At which biaxial strain in the (111) plane does the density of NbC (rock salt) reach 8.121 g/cm³, within 0.020 g/cm³? We answer this with PBEsol calculations in CP2K. The available settings are -4.5, -3, -1.5 and 0 %. No other settings can be run.

We start at 0 %. The result is 7.814 g/cm³. The value so far is too low. Since stretching a crystal usually lowers its density, the next setting is -3 %. It gives 8.115 g/cm³. This is within the tolerance, so the search ends.